**Which of the arsenic-doped crystals that contain sulfur has the wanted substitution energy**

Which of 12 arsenic-doped crystals that contain sulfur has a substitution energy of 2.5 eV, within 0.1 eV? The substitution energy is calculated with PET-OMat-S in UPET, one candidate at a time. Previous work has computed the change in volume per atom for each candidate. The table collects these values.

```
candidate    crystal structure                      defect  change in volume (%)
Zn3Cd3Se2S4               P3m1  As-doped, cell of 36 atoms                  0.96
Zn2SeS                     R3m  As-doped, cell of 28 atoms                  1.41
CdHgTeS                  P-4m2  As-doped, cell of 32 atoms                  0.58
Ag3SbS3                    R3c  As-doped, cell of 42 atoms                 -0.59
Ge4TeSe2S                  R3m  As-doped, cell of 32 atoms                 -0.91
ZnAg2SiS4                   Pc  As-doped, cell of 32 atoms                  0.97
ZrSiS                   P4/nmm  As-doped, cell of 24 atoms                  0.59
Cu3SbS4                  I-42m  As-doped, cell of 32 atoms                 -1.54
MgHgS2                     R3m  As-doped, cell of 28 atoms                  1.31
Mg6SeS5                   P3m1  As-doped, cell of 48 atoms                  0.24
NaLuS2                    R-3m  As-doped, cell of 28 atoms                  1.40
Mg2Pb4Se3S3                 Cm  As-doped, cell of 24 atoms                  0.43
```

The choice of candidates draws on a trend seen in arsenic-doped crystals that contain sulfur. There, a larger change in volume per atom mostly goes with a higher substitution energy.

We start with As-doped Zn3Cd3Se2S4. The calculation gives 2.1 eV. The result is too low. The next pick is As-doped MgHgS2, with a larger change in volume per atom of 1.31 %. It returns 2.5 eV. This crystal matches 2.5 eV closely enough. The search is over.